# Density of Cu2O (Pn-3m) versus share of Cu replaced by Ag: search for a target value

The aim is to find the share of Cu replaced by Ag at which the density of Cu2O (Pn-3m) reaches 7.157 g/cm³, within 0.050 g/cm³. Calculations with r2SCAN in the unnamed plane-wave code are used. Calculations are available only at 0, 25, 50, 75 and 100 %.

The first run, at 75 %, gives 7.005 g/cm³.

This lies below the target. To find the direction, a second run is made at 100 %, which gives 7.150 g/cm³.

The result is within tolerance, which ends the search after two runs.